The aim is to identify which of 9 crystals that contain antimony has a maximum zone-centre phonon frequency without LO shift of 432 cm⁻¹, to within 10 cm⁻¹. The maximum zone-centre phonon frequency without LO shift is calculated with PBEsol in VASP, one candidate at a time.

For each candidate, the mean nearest-neighbour distance has been determined in previous calculations, as summarised in the table below.

```
candidate           mean nearest-neighbour distance (Å)
Ga2SbAs (P3m1)                                    2.508
Cu3SbTe4 (Pm-3m)                                  2.841
SrHfSb2Te2 (P4mm)                                 3.044
Al3SbP2 (P3m1)                                    2.414
Bi3SbTe4Se2 (Cm)                                  2.935
Al2BSbAs2 (I-4m2)                                 2.360
Na6BiSb (P-6m2)                                   3.121
In5SbAs2P2 (I-4m2)                                2.615
Sr6SbPN2 (P4/mmm)                                 2.739
```

The choice of candidates draws on earlier results for crystals that contain antimony, which indicate that a larger mean nearest-neighbour distance mostly goes together with a lower maximum zone-centre phonon frequency without LO shift.

1. The search begins with SrHfSb2Te2, for which the calculation gives 154 cm⁻¹.
2. Since the result falls short of the target, the next candidate is chosen with a smaller mean nearest-neighbour distance. This is Ga2SbAs, with a mean nearest-neighbour distance of 2.508 Å, and its calculation yields 250 cm⁻¹.
3. This value is too low, so a crystal with a smaller mean nearest-neighbour distance is considered next: Al2BSbAs2, whose mean nearest-neighbour distance is 2.360 Å. It gives 559 cm⁻¹.
4. A straight line through the last two results places the target at a mean nearest-neighbour distance of about 2.421 Å. Of the remaining candidates, Al3SbP2 comes nearest, with 2.414 Å, and it gives 429 cm⁻¹.

With this result, the crystal sought has been found, the target of 432 cm⁻¹ having been met after four runs.